Calculations with PBE in CP2K 2026.2 are used to find the biaxial strain in the (001) plane at which the in-plane stress of W3Mo2 (Fmmm) comes to 5.01 GPa, within 1.00 GPa. Runs are possible at -2, -1, +1 and +2 % and at no other settings.

A first run was made at +2 %, giving 9.04 GPa.
The result so far is too high. Given that more stretching needs more tensile stress, the appropriate next setting is +1 %, and the value obtained with it is 4.77 GPa.
The tolerance is met, so the search is ended here.
By interpolation between the runs, a value of exactly 5.01 GPa is expected at about +1.06 %.